### Search over biaxial strain in its plane for a target minimum direct gap of ZrHfSeS3O2 (single layer)

For ZrHfSeS3O2 (single layer), the biaxial strain in its plane is sought at which the minimum direct gap equals 1.01 eV to within 0.03 eV. The runs were made in SIESTA with PBEsol. For this question, results can be obtained at -2, -1, 0, +1 and +2 % only.

A first run was made at 0 %, giving 1.16 eV. The result is too high. Since one run does not show which way to go, a second run was made at +1 %, giving 1.30 eV. A straight line through the last two runs reaches the target at about -1.1 %. The nearest available setting, -1 %, was run next and gave 1.01 eV. This agrees with the target of 1.01 eV within the tolerance. The search is therefore completed, after three runs.